This section describes a search for the biaxial strain in the (001) plane at which the calculated mean nearest-neighbour distance of GaIn3Sb4 (Cm) equals 2.7730 Å within 0.0009 Å. All runs used MACE-MPA-0 as implemented in MACE. Runs are available at -1.5, -1, -0.5 and 0 % and at no other settings.

Starting at 0 %, we obtain 2.7755 Å. Because stretching a crystal usually moves its atoms apart, a result that is too high points towards −0.5 %. The calculation at that setting gives 2.7709 Å. No available setting meets the tolerance. The target, 2.7730 Å, lies between the results for the neighbouring settings −0.5 % and 0 %, of which −0.5 % comes closer, at 2.7709 Å. Interpolating linearly between them places the target at approximately −0.27 %.